### Screening crystals that contain manganese for a chosen volume per atom

Which of these 12 crystals that contain manganese has a volume per atom of 14.3 Å³? We accept anything within 0.2 Å³ and check candidates one by one with PBE calculations in VASP 6.6.1. The table below gives the mean atomic mass of each candidate, which we know in advance.

| candidate | structure | mean atomic mass (u) |
|---|---|---|
| MnPdGe4 | I4/mcm | 75 |
| MnFeNi2 | P4mm | 57 |
| Li2TaMn3O8 | C2/m | 35 |
| MnNi2Ge2 | Cmcm | 64 |
| Dy7Mn4HgGe12 | P4/m | 101 |
| MnAlCoCu | P4mm | 51 |
| Mn2Ni3Au3 | P-4m2 | 110 |
| Mn7Zn5B3 | Pmma | 50 |
| Mn6FeIrN2 | Fm-3m | 61 |
| Sm2Mn3Si5 | Ibam | 61 |
| TiMnCuP | I4_1/amd | 49 |
| DyMn3CoC | P6/mmm | 66 |

For crystals that contain manganese, earlier results suggest that a higher mean atomic mass mostly goes with a larger volume per atom. That tells us which candidate to try.

First up is Mn7Zn5B3, with a volume per atom of 11.4 Å³. As the result falls short of the target, MnPdGe4, with a higher mean atomic mass of 75 u, is calculated next and gives 16.7 Å³. The linear estimate from the last two results is a mean atomic mass of about 64 u. We take MnNi2Ge2 (64 u), the closest one left, and get 14.2 Å³. That settles it: this is the crystal we were looking for, found after three runs.